At which biaxial strain in the (010) plane does Sb2Se3 (Pnma) have a band gap of 0.604 eV, to within 0.007 eV? Calculations with rVV10 in the unnamed code are used to answer this. Runs are possible only at the following settings: -3, -2, -1 and 0 %.

At 0 %, the first result is 0.749 eV. Starting from an end setting gave a result that is too high. The search therefore proceeds in the one direction left open, to −1 %, where the result is 0.719 eV. Since the value moved the right way but fell short, −3 % is tried next, with a result of 0.607 eV. Being within the tolerance, this result concludes the search.